Pressure as a control on the lattice parameter c of LiNbNCl (P-6m2)

The aim here is to find the pressure at which LiNbNCl (P-6m2) attains a lattice parameter c of 12.5567 Å, to within 0.0500 Å. The lattice parameter c is computed with PET-OMat-S in UPET 0.3.1. No settings other than 0, 3, 6, 9 and 12 GPa were considered in the runs.

The search opens with a run at 0 GPa, which gives 13.2214 Å. The current value is too high, and the physics offers a clear guide here: pressure usually shortens the lattice parameters. Following this, the search turns to 3 GPa, where the value is 12.8408 Å. The last two runs, joined by a straight line, point to roughly 5.2 GPa. At 6 GPa, the closest setting available, the value is 12.5869 Å. That result is close enough to the target, so no further runs are needed. In total the search took three runs.